**Screening crystals that contain silicon by minimum direct gap**

Among 12 crystals that contain silicon, we want one with a minimum direct gap of 1.842 eV, give or take 0.200 eV. The calculations use PBE in Quantum ESPRESSO 7.5 and treat one candidate per run. The geometries used here come from an earlier relaxation with PBEsol. Each candidate's mean atomic mass is known in advance. The values are:

\begin{tabular}{lrr}
\hline
candidate & structure & mean atomic mass (u) \\
\hline
SiGeO4 & I-4m2 & 27 \\
SiO2 & Ima2 & 20 \\
SiPbP2 & P3m1 & 74 \\
Y2Si2O7 & P2\_1/m & 31 \\
SiO2 & P6\_322 & 20 \\
ZrSiO4 & F-43m & 31 \\
MgSiN2 & Pna2\_1 & 20 \\
TiPtSi & half-Heusler & 90 \\
Si3GeO8 & Pmmm & 24 \\
SnSiO4 & P2\_1 & 35 \\
SiGeO4 & P2\_1/c & 27 \\
SiGeO4 & P2\_1 & 27 \\
\hline
\end{tabular}

Earlier results for crystals that contain silicon show that those with a higher mean atomic mass mostly have a smaller minimum direct gap. This guides which candidate to try next.

We start with SiO2 (P6_322), which gives 5.558 eV. The result is above the target. We move to a crystal with a higher mean atomic mass, TiPtSi at 90 u, and obtain 1.759 eV. Its result is within the tolerance, so the search stops here with this crystal as the answer.